Calculations with r2SCAN in VASP are used to find the biaxial strain in the (010) plane at which the in-plane stress of ZrSnSe2S2 (Cm) comes to 1.296 GPa, to within 0.200 GPa. Calculations are available only at -3, -1.5, +1.5 and +3 %.

Initially, a run is made at -1.5 %. It returns -1.296 GPa. The value obtained so far is too low. Since more stretching needs more tensile stress, the next setting is +1.5 %, which gives 1.190 GPa. With this result inside the tolerance, the search is complete after two runs.